The biaxial strain in the (001) plane that gives ReWO6 (P4/mmm) a chosen volume per atom

The task is to find a biaxial strain in the (001) plane for ReWO6 (P4/mmm). At that biaxial strain in the (001) plane, the volume per atom should be 14.06 Å³, within 0.03 Å³. Calculations with PBE in VASP answer this. The settings at which a calculation may be performed are restricted to -0.75, 0, +0.75 and +1.5 %.

A first calculation at 0 % gives 13.87 Å³. So far the result was too low. It is known that stretching a crystal usually gives it more volume. That pointed to +0.75 % as the next setting. The run gave 14.06 Å³. This result is within the tolerance. In total the search used two runs.